At which biaxial strain in the (11-20) plane does the volume per atom of SiC (P3m1) reach 10.61 Å³, within 0.04 Å³? This is determined by calculations with Tersoff in LAMMPS 22 Jul 2025. Calculations can be carried out at -1.5, 0, +1.5 and +3 % and at no other settings.

A first run at +1.5 % gives 10.35 Å³. Result so far: too low. It is known that stretching a crystal usually gives it more volume. Accordingly, +3 % was run next and gave 10.61 Å³. This is within the tolerance, and the search ends.